The aim is to find the share of N replaced by C that brings the distance to the site's neighbours of Sc3AlN4 (Cmmm) to 2.210 Å, within 0.001 Å. This is done by a sequence of calculations with PBEsol in VASP. The settings open to calculation are restricted to 0, 6.25, 12.5 and 25 %.

A first calculation is made at 6.25 %, giving 2.207 Å.

The result lies below the target, and one run does not indicate the direction of change. A second run is therefore made at 25 %, giving 2.237 Å.

As the target lies between the results for 6.25 % and 25 %, the setting 12.5 % is taken in between, where 2.210 Å is obtained.

The deviation from the target of 2.210 Å is within the tolerance, so the search stops here, after three runs in all.

The following table records all of the runs described above, in chronological order.

```
share replaced (%)  mean distance to neighbours (Å)
6.25                                          2.207
25                                            2.237
12.5                                          2.210
```